Which shear strain between [001] and [110] gives Ca3SnO (Pm-3m) a mean nearest-neighbour distance of 2.6054 Å, to a tolerance of 0.0010 Å? Runs with r2SCAN in VASP settle the question. Calculations are available at the following settings only: 0, +2.25, +4.5 and +6.75 %.

The initial run is made at 0 % and gives 2.6133 Å. At the extreme setting used first, the value was too high. This leaves only the settings on one side to be tried. The run at +2.25 % gives 2.6081 Å. The change was in the right direction but too small, and +6.75 %, further along, is tried next, giving 2.5979 Å. Since the results at +2.25 % and +6.75 % bracket the target, +4.5 %, which lies between the two, is tried next and gives 2.6029 Å. No available setting meets the target. Settings +2.25 % and +4.5 % are adjacent and bracket 2.6054 Å, yet both miss it by more than the tolerance. The nearer result, 2.6029 Å, comes from +4.5 %, and a straight line between the two results crosses the target at roughly +3.4 %.